Finding the biaxial strain in the (001) plane at which ZrHfSi2O8 (I-4m2) reaches a target minimum direct gap

The question is which biaxial strain in the (001) plane gives ZrHfSi2O8 (I-4m2) a minimum direct gap of 6.100 eV, with a tolerance of 0.030 eV. mBJ calculations in VASP 6.6.1 settle it. The crystal structures were relaxed beforehand with LDA. The available settings are -3, -1.5, 0, +1.5 and +3 %. No other setting can be run.

The first run, at 0 %, gives 6.265 eV. The value is too high. One run gives no direction, so the next run is at -3 %, giving 6.582 eV. Drawing a straight line through the last two results puts the target near +1.6 %. The run at +1.5 %, the nearest setting, gives 6.088 eV. That result is within the tolerance, and the search stops after three runs.